What biaxial strain in the (001) plane gives InPd (CsCl type) the Fermi velocity we are after

The question is simple: for which biaxial strain in the (001) plane does the Fermi velocity of InPd (CsCl type) come to 8.932 ×10⁵ m/s, within a margin of 0.020 ×10⁵ m/s? Calculations with PBE in VASP 6.6.1 supply the answer. The calculations can only be run at a fixed set of settings, however: 0, +1, +2 and +3 %.

The opening run is made at 0 % and returns 9.242 ×10⁵ m/s. The search began at an extreme setting, and the result came out too high. That leaves settings on one side only. Trying +2 % next gives 9.053 ×10⁵ m/s.

If the last two results are joined by a straight line, the target lies at about +3.3 %. The nearest setting available, +3 %, gives 8.928 ×10⁵ m/s. The result is within the tolerance, so the search finishes after three runs.